Suppose we need the minimum direct gap of CaZnO2 (P-4m2) to be 4.294 eV, within 0.010 eV. Calculations with PBE0@PBE in GPAW 26.7.0 tell us which biaxial strain in the (001) plane achieves this. The geometries used here come from an earlier relaxation with PBEsol. Calculations are available only at the following settings: -1.5, -0.75, 0, +0.75 and +1.5 %.

Starting at 0 %, the result is 4.245 eV.

The value is below the target, but a single run does not show the direction, so we try -0.75 % next and obtain 4.299 eV.

That is close enough to the target of 4.294 eV, and the search stops.

Exactly 4.294 eV would correspond, by interpolation between the runs, to about -0.681 %.